# Finding the strain along [11-20] under uniaxial stress at which Al4NiPt3 (R3) reaches a given density

The task is to find the strain along [11-20] under uniaxial stress at which Al4NiPt3 (R3) has a density of 10.928 g/cm³, within 0.009 g/cm³. For this, calculations are made with PET-OMat-S in UPET. The choice of settings is limited, since a run can be set up only at -1.5, 0, +1.5 and +3 %.

The first run is made at +1.5 %, and a value of 10.867 g/cm³ is obtained. The result obtained so far is too low. This can be corrected by using the fact that stretching a crystal usually lowers its density. On that basis -1.5 % is chosen, giving 10.989 g/cm³. A linear estimate from the last two runs puts the target at about 0.0 %. Since the nearest setting that can be used is 0 %, the next run is made there. It gives 10.929 g/cm³. The required accuracy has been reached, and the search is finished with three runs.